For H11C19 (P2_1/c), we search for the pressure that brings the band gap to 1.35 eV within 0.01 eV. Each run is an r2SCAN calculation in VASP. Structural relaxation was done beforehand with r2SCAN+D3(BJ). For this question the available settings are 0, 0.5, 1 and 2 GPa. Intermediate values cannot be run.

A first run at 0 GPa yields 1.38 eV. Because the first run already sat at the end of the range and came out too high, every remaining setting lies on one side of it. We therefore continued with 1 GPa and obtained 1.32 eV.

Following a straight line through the last two runs leads to roughly 0.50 GPa. The closest available setting, 0.5 GPa, yields 1.35 eV. Since this is within the tolerance, we stop here.